Calculations with PET-OMAD-S in UPET are performed on one candidate at a time to find which of 12 crystals that contain oxygen has an entropy at 298 K of 15.48 J/(K·mol of atoms), within 0.30 J/(K·mol of atoms). For each candidate, the mean nearest-neighbour distance obtained in earlier calculations is given in the table below.

```
candidate	mean nearest-neighbour distance (Å)
MgTiO3 (R-3)	1.8981
Lu2VAsO8 (I-4m2)	1.8074
ScNbO4 (P2/c)	1.9417
AlIn2Cu3O6 (C2/m)	1.8970
GaAgO2 (R-3m)	2.0181
HfSn3O8 (Immm)	2.0676
YScP2O8 (I-4m2)	1.6644
GeO2 (P4_12_12)	1.7532
TaO (Pm-3m)	2.0935
HfGeO4 (I4_1/a)	1.8363
OsO2 (rutile)	1.9442
Ba2ZrTiO6 (Fm-3m)	2.1711
```

For crystals that contain oxygen, it is known from earlier results that the entropy at 298 K is mostly higher where the mean nearest-neighbour distance is larger. This relation served as a guide in the search.

For AlIn2Cu3O6, the first crystal calculated, the entropy at 298 K comes out as 21.33 J/(K·mol of atoms).

The value is too high, and YScP2O8, having a smaller mean nearest-neighbour distance of 1.6644 Å, is therefore examined. It gives 15.23 J/(K·mol of atoms).

This crystal meets the target within the tolerance and is thus the one being looked for.